The aim is to find the isotropic strain at which MgH2 (CdCl2 type) has a shortest interatomic distance of 1.92 Å, to within 0.01 Å. I use r2SCAN+rVV10 in the unnamed plane-wave code. I can run calculations only at the following settings: -5.78, -4.26, 0 and +1.7 %.

At 0 %, the result is 1.96 Å. The value so far is too high. Since stretching the lattice lengthens the bonds, I moved to -4.26 %, which gives 1.91 Å. This meets the target within the tolerance, which ends the search after two runs.